**Selecting from crystals that contain titanium by formation energy**

Problem: which of the 12 crystals that contain titanium has a formation energy of −2.693 eV/atom, to within 0.070 eV/atom? The formation energy is calculated with MACE-MPA-0+D3(BJ) in MACE, one candidate at a time.

The following table lists the volume per atom for each candidate, taken from earlier calculations.

| candidate | volume per atom (Å³) |
|---|---|
| BaSrHfTiO6 (F-43m) | 13.347 |
| KTi2BiO6 (I-42m) | 11.730 |
| Ba2TiPbO6 (Amm2) | 14.838 |
| ZrTiO4 (Pnc2) | 11.532 |
| TiPtS4 (P2/m) | 18.823 |
| ZrHf2Ti2S10 (C2) | 20.631 |
| Mg4HfTiO8 (P222_1) | 11.292 |
| BaSrTi2O6 (Imm2) | 12.573 |
| Ba2Ti3SnO9 (P4/mmm) | 12.635 |
| BaTiSO2 (P4/mmm) | 15.993 |
| ZrTiO4 (P2_1/m) | 11.000 |
| KHf2TiO6 (Amm2) | 13.854 |

Earlier results suggest that, for crystals that contain titanium, a larger volume per atom usually comes with a higher formation energy, so we choose accordingly.

First, BaSrHfTiO6: −3.476 eV/atom. The result is too low, so a crystal with a larger volume per atom comes next: Ba2TiPbO6, with a volume per atom of 14.838 Å³. It gives −2.603 eV/atom. From the last two results, a straight line places the target at about 14.684 Å³ in volume per atom. We take KHf2TiO6 (13.854 Å³) and obtain −3.140 eV/atom. Conclusion: the search, which took three runs, did not turn up a suitable crystal. By the guiding rule and the values obtained, the volume per atom ought to lie between 13.854 Å³ and 14.838 Å³. No untried candidate is in that range. The result nearest to it came from Ba2TiPbO6, at −2.603 eV/atom.